The target is a lattice parameter a of 6.173 Å for TiTaRu2 (Heusler), within 0.005 Å. The setting to vary is pressure. Each run uses SevenNet-0 in SevenNet. The settings at which a calculation may be performed are restricted to 0, 3, 6 and 12 GPa.

A first calculation at 0 GPa gives 6.265 Å. So far the result was too high. It is known that pressure usually shortens the lattice parameters. That pointed to 6 GPa as the next setting. The run gave 6.215 Å. Draw a straight line through the last two results. It meets the target near 11.0 GPa. The closest setting is 12 GPa, which gives 6.170 Å. This result is within the tolerance. In total the search used three runs.

All runs are collected in the table below. The order is the order of calculation.

```
pressure (GPa),a (Å)
0,6.265
6,6.215
12,6.170
```